## Search over strain along [1-100] under uniaxial stress for a chosen volume per atom of Si2Ge (P-3m1)

The task is to find the strain along [1-100] under uniaxial stress at which Si2Ge (P-3m1) has a volume per atom of 21.136 Å³, to within 0.030 Å³. I use Tersoff in LAMMPS 22 Jul 2025 for the runs. The workflow only runs at a fixed set of settings, so I can choose among -2.4, -1.2, 0, +1.2 and +2.4 % and no other values.

At 0 %, the first calculation yields 20.854 Å³.

So far the result has been too low. Stretching a crystal usually gives it more volume, which is why I chose +2.4 % for the next run. The result was 21.123 Å³.

The search is complete after two runs, as the result falls within the tolerance.